For MgTaNbO6 (P4_2nm), the goal is a band gap of 3.354 eV, with a tolerance of 0.005 eV. The setting to vary is the biaxial strain in the (001) plane, and each run is an mBJ calculation in VASP 6.6.1. The structures themselves come from an earlier relaxation with PBEsol. The available runs cover 0, +0.75, +1.5 and +2.25 % and nothing in between.

Starting from +1.5 %, the calculation gives 3.377 eV. That is too high, and a single run does not show which way to go, so a second run follows at 0 %. It gives 3.444 eV.

The last two results, joined by a straight line, suggest about +2.01 %. At +2.25 %, the nearest setting on offer, the value is 3.352 eV. The value meets the target of 3.354 eV within the tolerance. The search is complete after three runs.

Here are all the runs from this search, in the order they were carried out.

| strain (%) | band gap (eV) |
|---|---|
| 1.5 | 3.377 |
| 0 | 3.444 |
| 2.25 | 3.352 |